The aim is to find the biaxial strain in the (11-20) plane at which AlSb (wurtzite) attains a density of 4.14 g/cm³ (tolerance 0.01 g/cm³). Calculations with AM05 in SIESTA 5.4.2 are used to answer this. The runs were restricted to -0.5, 0, +0.5 and +1 %, and no other settings can be evaluated.

The first run, at 0 %, gives 4.16 g/cm³.

At this stage the result is too high. It is known that stretching a crystal usually lowers its density. The search therefore moves to +1 %, where the value is 4.10 g/cm³.

On a linear estimate from the last two runs, about +0.33 % is required. The run at +0.5 %, closest to this, gives 4.13 g/cm³.

This meets the target within the tolerance. The search concludes after three runs.